### A search among crystals of three elements for a given formation energy

We searched among 10 crystals of three elements for one with a formation energy of -0.8500 eV/atom, within 0.1000 eV/atom, calculating the formation energy with PBEsol in VASP for one candidate at a time.

For all candidates, the mean atomic mass is available in advance and is summarized below.

```
candidate	mean atomic mass (u)
SrPdO2 (P4/mmm)	56.51
Ni3Ag3Sn2 (P-4m2)	92.14
Cu2AuSn3 (C2/m)	113.37
YCo2Ir3 (Cmmm)	130.57
Mg4Te3Se (Pm)	69.87
Fe7NiB4 (Cmm2)	41.07
HfVO4 (I4_1md)	48.90
Ca4OF6 (P4_2/nmc)	26.39
CoRhAs (P-62m)	78.92
NiRhRu (I4mm)	87.56
```

Earlier results for crystals of three elements link a higher mean atomic mass to a higher formation energy in most cases, and this tendency served as a guide in choosing among them.

We began with NiRhRu, for which the calculation yields 0.0774 eV/atom. This is above the target, so we turned to a crystal with a lower mean atomic mass, namely Mg4Te3Se (69.87 u), which gives -0.9109 eV/atom. This candidate is accordingly the crystal in question, which brought the search to an end.